## Searching films with (110) faces that contain antimony for a wanted electron affinity

Which of these 13 films with (110) faces that contain antimony has an electron affinity of 3.86 eV, within 0.03 eV? I calculated the electron affinity one candidate at a time with r2SCAN in VASP. Structures: relaxed earlier with PBE, then used as they were. From earlier calculations, the band gap of each candidate is already known:

| candidate | crystal structure | film | band gap (eV) |
|---|---|---|---|
| In2SbAs(110) | – | 9 Å, As at the surface | 0.80 |
| Al3SbAs2(110) | – | 12 Å, Sb at the surface | 0.77 |
| GaSb(110) | zinc blende | 17.6 Å | 0.60 |
| In2SbP(110) | – | 9 Å, P at the surface | 0.66 |
| ZnSnSb2(110) | I-42d | 9.0 Å | 0.25 |
| AlSb(110) | zinc blende | 19.8 Å | 0.92 |
| Ga2SbP(110) | – | 9 Å, P at the surface | 0.52 |
| Ga5Sb2As3(110) | – | 10 Å, Sb at the surface | 0.61 |
| InSb(110) | – | 9 Å, Sb at the surface | 0.97 |
| BSb(110) | – | 8 Å, Sb at the surface | 0.43 |
| Ba2AgSb(110) | Heusler | 14.8 Å | 0.45 |
| Ge6Sb2N4O3(110) | – | 9 Å, Sb at the surface | 0.52 |
| B2SbP(110) | – | 8 Å, P at the surface | 0.31 |

Among films with (110) faces that contain antimony, a larger band gap has mostly gone with a smaller electron affinity in earlier results, so the search uses that as a guide.

Starting with Ga5Sb2As3(110), the calculated electron affinity is 4.08 eV.

Too high. Going to a larger band gap, I picked In2SbP(110) (0.66 eV), which gives 4.41 eV.

Against the rule of thumb, In2SbP(110) moved away from the target. Band gap is a guide, not the whole story. Since the value is too high, a candidate with a larger band gap is chosen. AlSb(110) (0.92 eV) gives 4.14 eV.

That's too high, so next is a crystal with a larger band gap: InSb(110), at 0.97 eV. It gives 3.85 eV.

So this crystal is the one, and no further candidates need checking.